Li3AgH8N4 (I-4): finding the biaxial strain in the (001) plane for a given in-plane stress

We seek the biaxial strain in the (001) plane at which Li3AgH8N4 (I-4) has an in-plane stress of 0.69 GPa (tolerance 0.10 GPa). The in-plane stress is calculated with AM05, using SIESTA. The available settings are -3, -1.5, +1.5 and +3 %. Runs cannot be performed anywhere else.

A first calculation at -1.5 % yields -0.74 GPa. The value so far is too low. Since more stretching needs more tensile stress, the next setting to try is +1.5 %, which gives 0.62 GPa. That lies within the tolerance, and the search is complete after two runs.